For WMoTe2S2 (P-6m2), the minimum optical phonon frequency should reach 45 cm⁻¹, give or take 1 cm⁻¹. The setting varied is the pressure, and each run uses LDA in SIESTA. Runs are available only at the following settings: 0, 2, 4 and 6 GPa.

The first run, at 0 GPa, gives 30 cm⁻¹. A first run at the edge of the range gave too low a value. There is nothing further out to try, so the search moves inward to 4 GPa, which yields 42 cm⁻¹.

That moved in the right direction, though not far enough. The next run, at 6 GPa, gives 45 cm⁻¹. That is within the tolerance of the target, so the search ends after three runs in total.